This search looks for the share of Fe replaced by Mn that brings the net spin moment per atom of Fe (bcc) to 0.995 μB within 0.200 μB. All runs use PBEsol in the unnamed code. For now, the runs are limited to the settings 0, 25, 50 and 100 %.

A first run at 0 % comes out at 2.098 μB. Starting from an end setting gave a result that is too high. The search therefore proceeds in the one direction left open, to 25 %, where the result is 1.784 μB. Next, 100 % is chosen as the setting nearest to 88 %, where a straight line through the last two runs meets the target. It gives 0.636 μB. With the target between the values at 25 % and 100 %, a run at 50 % follows, giving 1.510 μB. Neither 50 % nor 100 % is close enough, although these neighbouring settings give results on either side of 0.995 μB. Of the two, 100 % is closer, at 0.636 μB. A linear estimate between them reaches the target at roughly 79 %.